Our aim is a crystal with a maximum zone-centre phonon frequency without LO shift of 165 cm⁻¹, within 30 cm⁻¹, among 10 crystals of three elements. We calculate candidates one after the other with PBEsol in GPAW. The table shows the bulk modulus of every candidate, taken from earlier calculations.

```
candidate                   bulk modulus (GPa)
CsCdCl3 (cubic perovskite)                  36
TaNbP2 (Imm2)                              212
YTaO4 (Cmmm)                               186
LiGaSi (half-Heusler)                       64
Ba2AsCl (R-3m)                              28
SrCaO2 (P-6m2)                              99
Al2SbAs (P-4m2)                             62
Nb6As5P (C2)                               182
NaAgSe (P4/nmm)                             41
ScTaO4 (Cmmm)                              204
```

Among crystals of three elements, a higher bulk modulus mostly goes with a higher maximum zone-centre phonon frequency without LO shift, according to earlier results. The search uses this to pick candidates.

For SrCaO2, the first candidate, we get 495 cm⁻¹.

The result is too high, so we move to a crystal with a lower bulk modulus: Ba2AsCl, with 28 GPa. It gives 151 cm⁻¹.

This crystal is the one the search looks for, so it ends here.